At which biaxial strain in the (111) plane does the volume per atom of Ni (fcc) reach 10.930 Å³, within 0.010 Å³? This is answered with CHGNet 0.3.0 calculations in the chgnet package. The accessible settings are limited to 0, +0.8, +1.6 and +2.4 %, and no intermediate values can be run.

Starting at +2.4 %, the result is 11.032 Å³. At this stage the value is too high. Given that stretching a crystal usually gives it more volume, +1.6 % is the setting to try next, and it gives 10.925 Å³.

That result lies within the tolerance, so the search stops here after two runs. By interpolation, the setting for exactly 10.930 Å³ is about +1.637 %.